To find the pressure at which K2SnPbBr6 (P4/mmm) has a mean nearest-neighbour distance of 3.095 Å (within 0.004 Å), calculations were run with PBE using VASP 6.6.1. The settings covered by the runs are 0, 0.5, 1 and 2 GPa. No other settings can be checked with this data.

At 0 GPa, the first calculation gives 3.181 Å. The current value is too high, and pressure usually brings the atoms closer together. The search therefore moves to 1 GPa, which gives 3.135 Å. A straight line through the last two runs reaches the target at about 1.87 GPa. The nearest available setting is 2 GPa, which gives 3.096 Å. This meets the target of 3.095 Å within the tolerance. The search took three runs in total.